To identify which of 11 crystals that contain oxygen reaches a mean nearest-neighbour distance of 1.144 Å, within 0.040 Å, the candidates are calculated in turn with r2SCAN+D3(BJ) in VASP.

Values of the mean atomic mass are known for all candidates and are summarised below.

```
candidate,structure,mean atomic mass (u)
BaSrTl4O4,P2/m,110.6
K3NaSe2O6,P-3,32.9
TeO2,P4_12_12,53.2
Tl2O,R-3m,141.6
CuSnO2,P4/nmm,53.6
K3NaTe2O6,P-3,41.0
SiO2,P3_221,20.0
LiNbSe2O7,Cmcm,33.6
H2SO3,P1,13.7
SnO2,P6_3mc,50.2
CsAuO,Cmcm,115.3
```

The choice is guided by earlier results for crystals that contain oxygen, in which those with a higher mean atomic mass mostly have a larger mean nearest-neighbour distance.

The search starts with K3NaSe2O6, giving 2.024 Å. Too high a value is obtained, so the search moves to a lower mean atomic mass. For H2SO3, with 13.7 u, the result is 1.160 Å. With this result, the search is concluded. This crystal meets the target.